This search asks at which strain along [001] under uniaxial stress the volume per atom of TaW3C2N2 (Cm) reaches 10.457 Å³, within 0.008 Å³. PET-MAD-S 1.6 calculations in UPET answer it. The data set contains runs at -1.6, -0.8, 0, +0.8 and +1.6 % only.

The first run, at 0 %, gives 10.506 Å³. Because the value is too high and stretching a crystal usually gives it more volume, the search chooses -0.8 % next. That run returns 10.462 Å³. That matches the target of 10.457 Å³ within the tolerance, and the search ends after two runs.